For Cu (fcc), the pressure is sought at which the lattice parameter a equals 3.513 Å within 0.004 Å. The search uses r2SCAN+D3(BJ) as implemented in GPAW. The available runs are restricted to 0, 4, 8 and 16 GPa.

The search begins at 0 GPa, where the value is 3.562 Å. It is known that pressure usually shortens the lattice parameters. With the present value too high, the search therefore moves to 4 GPa, which returns 3.537 Å. A straight line through the last two runs reaches the target at about 7.8 GPa. The nearest available setting is 8 GPa, which gives 3.514 Å. The target is reached to within tolerance, and the search ends.

For reference, the runs are summarised below in the sequence in which they were made.

```
pressure (GPa)  a (Å)
0               3.562
4               3.537
8               3.514
```